### Matching a set volume per atom across crystals of space group P6/mmm that contain tin

Among 10 crystals of space group P6/mmm that contain tin, one with a volume per atom of 17.8 Å³ is sought. The tolerance is 0.2 Å³. Calculations run one by one with VASP and PBE. For each candidate, the mean atomic mass is known in advance:

<table>
<tr><th>candidate</th><th>mean atomic mass (u)</th></tr>
<tr><td>DyFe6Ge2Sn4</td><td>86</td></tr>
<tr><td>ErMn6Ge2Sn4</td><td>86</td></tr>
<tr><td>ScMn6Sn6</td><td>84</td></tr>
<tr><td>ScRe6Sn6</td><td>144</td></tr>
<tr><td>YMn6Sn6</td><td>87</td></tr>
<tr><td>TaCr6Ge4Sn2</td><td>79</td></tr>
<tr><td>VCo6Ge4Sn2</td><td>72</td></tr>
<tr><td>Ge2Sn</td><td>88</td></tr>
<tr><td>ZrMn6Ga2Sn4</td><td>80</td></tr>
<tr><td>VMn6Sn6</td><td>84</td></tr>
</table>

The choice of candidate follows a rule for crystals of space group P6/mmm that contain tin. In earlier results, a higher mean atomic mass mostly came with a larger volume per atom. For ScMn6Sn6, the first candidate, the volume per atom is 17.4 Å³. The target is higher. Hence YMn6Sn6 is tried, whose mean atomic mass is higher at 87 u. Its value is 17.8 Å³. This crystal meets the target of 17.8 Å³. The search ends here.